Using PBEsol in Quantum ESPRESSO 7.5, calculate the density of states near the Fermi level of 10 films with (11-20) faces that contain scandium one by one until one comes to 2.00 states/eV per atom within 0.07 states/eV per atom.

Previously calculated mean nearest-neighbour distance per candidate:

| candidate | crystal structure | film | mean nearest-neighbour distance (Å) |
|---|---|---|---|
| ScTaN2(11-20) | P6_3/mmc | 7.6 Å | 2.089 |
| YSc2(11-20) | R-3m | 5.0 Å | 3.074 |
| Sc5Zr2B14(11-20) | – | 11 Å, Zr at the surface | 1.996 |
| Sc2V(11-20) | P-6m2 | 7.0 Å | 2.761 |
| Sc5Al2B14(11-20) | – | 11 Å, Al at the surface | 1.979 |
| Sc4CdPb(11-20) | P-6m2 | 5.0 Å | 3.000 |
| YSc(11-20) | WC type | 10.3 Å | 3.231 |
| ScB2(11-20) | – | 11 Å, Sc at the surface | 1.978 |
| ScNbC2(11-20) | R-3m | 9.5 Å | 2.123 |
| ScBC(11-20) | P6_3/mmc | 4.4 Å | 1.864 |

Within films with (11-20) faces that contain scandium, earlier results suggest that a larger mean nearest-neighbour distance mostly means a higher density of states near the Fermi level. Candidates picked with that in mind.

The first crystal calculated is Sc2V(11-20), giving 1.23 states/eV per atom. The value is too low, so the next pick has a larger mean nearest-neighbour distance. YSc(11-20), with 3.231 Å, gives 2.01 states/eV per atom. This crystal meets the target of 2.00 states/eV per atom. Search ended after two runs.